### Value of the strain along [0001] under uniaxial stress for a chosen density of states near the Fermi level in ThBi (R-3m)

Which strain along [0001] under uniaxial stress gives ThBi (R-3m) a density of states near the Fermi level of 1.163 states/eV per atom, within 0.007 states/eV per atom? Runs with PBEsol in the unnamed code settle the question. Calculations are available only at the following settings: -2, -1, 0, +1 and +2 %.

The first run, at +2 %, gives 1.020 states/eV per atom.

Since the first run sat at the edge of the available settings and fell short, the next run uses +1 % from the remaining side. The result is 1.032 states/eV per atom.

Moving further in the same direction, the run at −1 % gives 1.105 states/eV per atom.

Drawing a straight line through the last two results puts the target near −2.6 %. At −2 %, the nearest setting, the value is 1.162 states/eV per atom.

The target of 1.163 states/eV per atom is thus met within the tolerance, and the search stops here.